Tuning the volume per atom of SiGe (Pmma) by share of Ge replaced by Sn

For SiGe (Pmma), the volume per atom depends on the share of Ge replaced by Sn. Using PBE in the unnamed code, we search for the share of Ge replaced by Sn that gives 24.727 Å³, within 0.300 Å³. Consider only 0, 25, 50, 75 and 100 %, since runs at any other setting are not possible here.

The run at 75 % returns 26.161 Å³. The result exceeds the target. With only one run the direction is unknown, so we calculate at 100 % as well and obtain 27.712 Å³.

A straight line through the last two runs reaches the target at about 52 %. The nearest available setting is 50 %, which gives 24.740 Å³. This meets the target of 24.727 Å³ within the tolerance. The search ends after three runs.